# Screening crystals of space group Cm for a set band gap

The task is to find, among 13 crystals of space group Cm, a crystal with a band gap of 1.1 eV give or take 0.1 eV. We work through the candidates one by one, using PBE in GPAW 26.7.0. Before these calculations, all structures were relaxed with PBEsol.

The table below lists the mean atomic mass of each candidate, which is already known.

```
candidate    mean atomic mass (u)
TaNbP2                      83.95
TaNb3Bi2As2                128.43
Al3NiCu3                    47.18
GaB4P5                      26.78
ZnHg3Te4                   147.19
Ga4SbAs2P3                  64.34
Cs6ZnSnS6                   83.85
LuGa2InO6                   52.52
Sc3AlGa2N6                  32.11
Sc2SiGeO7                   27.51
Al4SbAs3                    56.81
Nb3WC2                      81.10
AlGa2In2P5                  55.09
```

Among crystals of space group Cm, a higher mean atomic mass usually goes with a smaller band gap, according to earlier results. This helps us decide which candidate to try next.

The first candidate is Sc2SiGeO7, and its band gap comes out at 4.5 eV.

We are too high, which points to a crystal with a higher mean atomic mass. With 128.43 u, TaNb3Bi2As2 fits, and it gives 0.0 eV.

Too low. The next candidate should have a lower mean atomic mass, so we pick TaNbP2, with 83.95 u, and get 0.0 eV.

That is too low, so next we take a crystal with a lower mean atomic mass: Al4SbAs3, whose mean atomic mass is 56.81 u. It gives 1.0 eV.

That makes this crystal the one we wanted, and the search is done.